Goal: a minimum direct gap of 1.86 eV (tolerance 0.04 eV) for SrSnO3 (cubic perovskite), by adjusting the pressure. Method: PBEsol in SIESTA 5.4.2. Only the settings 0, 2.5, 5 and 10 GPa are open to me for calculations.

The first run, at 5 GPa, gave 2.03 eV. The value is above the target. To find the direction, I tried 0 GPa, which gave 1.63 eV. From a straight line through the last two runs I expected the target near 2.9 GPa. The run at 2.5 GPa, the nearest setting, gave 1.84 eV. The result lies within the tolerance of the target, so no further runs are needed.